The task is to find, among 9 crystals of space group Pm, one with a minimum optical phonon frequency of 32 cm⁻¹, within 3 cm⁻¹. Candidates are calculated one after another with PET-OMat-S in UPET 0.3.1.

The bulk modulus of each candidate is known from earlier calculations and is listed in the table below.

| candidate | bulk modulus (GPa) |
|---|---|
| Co2Ag3PdSn2 | 99.09 |
| Mg5ZnSe5S | 47.07 |
| ScNbNi2 | 138.52 |
| Mg2BeCd2HgSe6 | 47.01 |
| Si3Ge2PbC2 | 66.30 |
| Ti4Nb4Si5Ge3 | 132.05 |
| Ni3PdSiGe3 | 133.84 |
| Ge5SnN8 | 144.04 |
| TiNiIr2Si4 | 136.89 |

The choice is guided by earlier results for crystals of space group Pm, in which a higher bulk modulus mostly goes with a higher minimum optical phonon frequency.

1. Ni3PdSiGe3 is the first candidate. Its result is 98 cm⁻¹.
2. Because the last result is too high, the next choice is Si3Ge2PbC2, a crystal with a lower bulk modulus (66.30 GPa). It gives 32 cm⁻¹.

This matches the target of 32 cm⁻¹ within the tolerance, so this crystal is the one we were looking for, found after two runs.